### Finding a wanted band gap within crystals that contain gallium

The target was a band gap of 2.1 eV, within 0.1 eV, among 11 crystals that contain gallium. Calculations used r2SCANh in VASP, one candidate at a time. The calculations used structures relaxed beforehand with PBE.

The mean atomic mass of each candidate was already known and is listed below.

| candidate | structure | mean atomic mass (u) |
|---|---|---|
| Al2GaInN4 | P1 | 37 |
| GaInO3 | P6_3/mmc | 47 |
| Sc2AlGaO6 | R3 | 28 |
| Ga2InAs2P | P3m1 | 73 |
| Sc2GaInO6 | P-3m1 | 37 |
| AlGaIn2Sb4 | R3m | 102 |
| AlGa2Sb3 | P6_3mc | 89 |
| Al2GaP3 | P3m1 | 36 |
| GaBiO3 | R3c | 65 |
| GaIn3N4 | P-43m | 59 |
| Ga3AsP2 | Imm2 | 58 |

The choice of candidates followed a trend seen in earlier results for crystals that contain gallium: where the mean atomic mass was higher, the band gap was mostly smaller.

1. The search began with Al2GaP3, which gave 2.4 eV.
2. The result lay above the target. The next candidate, Sc2GaInO6, had a higher mean atomic mass (37 u) and gave 3.3 eV.
3. The rule of thumb failed for Sc2GaInO6, whose result lay further from the target. The mean atomic mass was therefore not the whole story, and the search proceeded. Since the value exceeded the target, Ga3AsP2 was chosen for its higher mean atomic mass of 58 u. Its result was 2.1 eV.

This crystal met the target, so the search stopped here.